**Finding the pressure that gives CaS (rock salt) a target static permittivity**

Target: a static permittivity of 10.94 for CaS (rock salt), within 0.08. I vary the pressure and calculate with PBEsol, using VASP 6.6.1. I can only run the calculation at 0, 1, 2 and 4 GPa.

First run, at 0 GPa: 11.64. I started at one end of the available settings and the value was too high. Every remaining setting lies on one side. With 2 GPa the value is 11.11. Still short of the target. I move further, to 4 GPa: 10.73. No setting meets the tolerance. The target lies between the results of 2 GPa and 4 GPa, but neither is close enough. The closer one is 2 GPa, with 11.11. A straight line between the two results reaches 10.94 at about 2.9 GPa.